How the biaxial strain in the plane normal to [001] changes the volume per atom of GaSb (zinc blende)

Which biaxial strain in the plane normal to [001] gives GaSb (zinc blende) a volume per atom of 28.46 Å³? We accept any result within 0.10 Å³. To find out, we run r2SCAN calculations in the unnamed code. Keep in mind that only a few settings are available. They are -3.1, -2.16, -0.38, 0 and +2.49 %.

At +2.49 %, the first calculation yields 29.65 Å³.

The current value is too high. Here the physics helps, since stretching a crystal usually gives it more volume. The next setting is therefore 0 %. It gives 28.84 Å³.

Let us use a straight line through the last two results. It suggests about -1.17 %. The closest setting we can run is -0.38 %. The result there is 28.72 Å³.

We moved in the right direction, but not far enough. The next run is further on, at -2.16 %. It gives 28.11 Å³.

Between -2.16 % and -0.38 % there are no more settings to try. The target of 28.46 Å³ sits between their two results. Both results fall outside the tolerance. We report -0.38 % as the closest, with 28.72 Å³. A straight line through both results meets the target near -1.14 %.